The question is which of 11 films that contain oxygen has an electron affinity of 2.3 eV, within 0.1 eV. The electron affinity is calculated for one candidate at a time with PBEsol in ABINIT. Earlier calculations give the band gap of each candidate. The table lists these values.

| candidate | crystal structure | film | band gap (eV) |
|---|---|---|---|
| HfZn2SnO6(010) | P2_1/c | 10.7 Å | 1.8 |
| AlHO2(010) | Pnma | 7.1 Å | 3.9 |
| ScAl3O6(0001) | – | 9 Å, Sc at the surface | 2.0 |
| AlGaO3(11-20) | R3c | 9.8 Å | 2.3 |
| Ti3Se2O4(001) | – | 7 Å, Se at the surface | 0.6 |
| Al3InO6(0001) | – | 9 Å, In at the surface | 2.1 |
| Si2SeO3(0001) | – | 7 Å, Se at the surface | 2.3 |
| Y2Si2O7(010) | P2_1/c | 10.8 Å | 4.2 |
| Ti3S2O4(001) | – | 7 Å, S at the surface | 1.1 |
| LiAlO2(001) | P4_12_12 | 6.3 Å | 3.8 |
| ZnCdO2(11-20) | – | 8 Å, Cd at the surface | 0.7 |

The choice of candidate follows a rule for films that contain oxygen. In earlier results, a larger band gap mostly came with a smaller electron affinity.

The first candidate is Si2SeO3(0001). Its electron affinity comes out as 4.1 eV. This is above the target. The next candidate should have a larger band gap. The choice is LiAlO2(001) (3.8 eV), which gives 2.6 eV. If the last two results are joined by a straight line, the target corresponds to a band gap of roughly 4.1 eV. Among those not yet calculated, Y2Si2O7(010) (4.2 eV) is nearest, and the result is 2.3 eV. This crystal is the one that was looked for.